Target: an elastic constant C13 of 118.72 GPa, within 4.00 GPa. Candidates: 12 crystals of space group I4/mmm that contain nitrogen. Each is calculated in turn with PBEsol, using Quantum ESPRESSO 7.5. Table: volume per atom for each candidate, from earlier calculations.

```
candidate,volume per atom (Å³)
Hf2TiN3,10.82
Sc4AlN5,10.67
Zr2N2O,17.52
Li2CN2,11.63
Ti2MoCN2,9.61
Sc2InN3,11.63
Zr2HfCN2,11.96
Sc3GaN4,10.79
Sc2GaN3,10.67
Ca2PbN2,17.04
Ca2ZnN2,15.61
Sc2AlN3,10.34
```

For crystals of space group I4/mmm that contain nitrogen, a larger volume per atom has mostly gone with a lower elastic constant C13 in earlier results, and the choice follows this.

The first candidate is Sc2AlN3. Its elastic constant C13 comes out as 130.11 GPa. Too high, so next a crystal with a larger volume per atom: Hf2TiN3, at 10.82 Å³. It gives 119.86 GPa. That is the crystal we were looking for, found after two runs.